We looked for a band gap of 4.0 eV, within 0.2 eV, among 11 crystals that contain tantalum. One candidate at a time was calculated with HSE03 in VASP 6.6.1. The geometries come from an earlier relaxation with PBEsol. The candidates and their known mean atomic mass are listed below.

| candidate | structure | mean atomic mass (u) |
|---|---|---|
| LiTaO3 | R-3c | 47 |
| KNaTa2O6 | Pmm2 | 52 |
| Ba2ScTaO6 | P4/mmm | 60 |
| TaAgO3 | R-3c | 67 |
| Li2TaNbO6 | R3 | 38 |
| TaInS2 | P-6m2 | 90 |
| TaNbP2 | Pc | 84 |
| Li3TaTe2Se2 | Cmm2 | 77 |
| NaTaO3 | R3c | 50 |
| LiTaO3 | R3c | 47 |
| TaCdSbO6 | F-43m | 57 |

Among crystals that contain tantalum, a higher mean atomic mass mostly goes with a smaller band gap, according to earlier results. We use this to guide the search.

For the first candidate, TaInS2, the band gap came out as 0.0 eV.

With the result below the target, we turned to KNaTa2O6, whose mean atomic mass of 52 u is lower. It yielded 3.3 eV.

The value was too low. The next candidate, LiTaO3 (R-3c), has a lower mean atomic mass of 47 u, and it gave 4.5 eV.

A linear estimate from the last two results places the target near a mean atomic mass of 49 u. The closest remaining candidate is NaTaO3 (50 u), which gave 3.9 eV.

It is therefore the crystal that was looked for. The search required four runs.